I am looking for the biaxial strain in the (0001) plane at which the volume per atom of YCo3B2 (P6/mmm) comes to 11.03 Å³ (within 0.02 Å³), using PBE in GPAW 26.7.0. I have set up calculations at 0, +1, +2 and +3 % only. Settings between these values are not possible.

I started at 0 %, which gives 10.91 Å³.

The value so far was too low. Since stretching a crystal usually gives it more volume, I moved to +1 %, on the side this points to, and obtained 11.02 Å³.

This result lies within the tolerance, and I ended the search at this point.